The target is a density of 15.19 g/cm³, within 0.50 g/cm³, among 13 crystals that contain carbon. The density is obtained for one candidate at a time from revPBE calculations in the unnamed plane-wave code.

The mean atomic mass of each candidate is already known and is listed below.

```
candidate,mean atomic mass (u)
TiC (rock salt),29.9
CO2 (I-42d),14.7
ZrC (NiAs type),51.6
HfC (rock salt),95.3
WC (WC type),97.9
SiC (wurtzite),20.0
TaC (rock salt),96.5
ZrC (rock salt),51.6
SiC (P6_3mc),20.0
WC (rock salt),97.9
NbC (rock salt),52.5
SiC (zinc blende),20.0
Cd2C (antifluorite),78.9
```

Among crystals that contain carbon, a higher mean atomic mass has mostly gone with a higher density in earlier results, and the search makes use of this.

The first crystal calculated is TaC, with the result 14.16 g/cm³. With the value too low, WC (WC type) is chosen next for its higher mean atomic mass of 97.9 u. Its result is 15.33 g/cm³. Having reached the target after two runs, the search ends with this crystal.